Searching films that contain aluminium for a given electron affinity

Among 11 films that contain aluminium, we look for one with an electron affinity of 3.49 eV ± 0.03 eV. Candidates are calculated one by one with HSE06@PBE in GPAW. The geometries come from a prior relaxation with PBEsol. Each candidate's band gap, as found in earlier calculations, is given in the table.

```json
[
  {"candidate": "AlGa3In2As6(10-10)", "crystal structure": "P31m", "film": "18.4 Å", "band gap (eV)": 1.3},
  {"candidate": "Al3In2P5(100)", "crystal structure": "Imm2", "film": "6.0 Å", "band gap (eV)": 1.1},
  {"candidate": "AlGa2P3(11-20)", "crystal structure": "P3m1", "film": "7.7 Å", "band gap (eV)": 1.9},
  {"candidate": "Al3In2AsP4(100)", "crystal structure": "Imm2", "film": "4.0 Å", "band gap (eV)": 2.7},
  {"candidate": "Al2GaSbP2(010)", "crystal structure": "–", "film": "12 Å, Sb at the surface", "band gap (eV)": 0.7},
  {"candidate": "AlP(110)", "crystal structure": "zinc blende", "film": "3.9 Å", "band gap (eV)": 3.1},
  {"candidate": "LiAlS2(11-20)", "crystal structure": "P3m1", "film": "7.5 Å", "band gap (eV)": 3.8},
  {"candidate": "AlBiO3(11-20)", "crystal structure": "R3c", "film": "8.0 Å", "band gap (eV)": 3.3},
  {"candidate": "AlAgO2(11-20)", "crystal structure": "R-3m", "film": "4.3 Å", "band gap (eV)": 2.8},
  {"candidate": "AlH3(001)", "crystal structure": "Pnnm", "film": "8.6 Å", "band gap (eV)": 3.3},
  {"candidate": "GaAlP2(11-20)", "crystal structure": "P3m1", "film": "3.8 Å", "band gap (eV)": 2.9}
]
```

Since earlier results for films that contain aluminium mostly pair a larger band gap with a smaller electron affinity, the search is guided by the band gap. The first candidate is AlGa3In2As6(10-10). Its electron affinity comes out as 3.88 eV. The result is above the target. A larger band gap is needed, so AlGa2P3(11-20) (1.9 eV) comes next and gives 4.00 eV. AlGa2P3(11-20) does not follow the guide, as its result moved away from the target. So more than band gap matters, and the search continues. To lower the result, the next crystal has a larger band gap: GaAlP2(11-20), 2.9 eV, giving 3.51 eV. With this result the target 3.49 eV is met, and this crystal is the answer.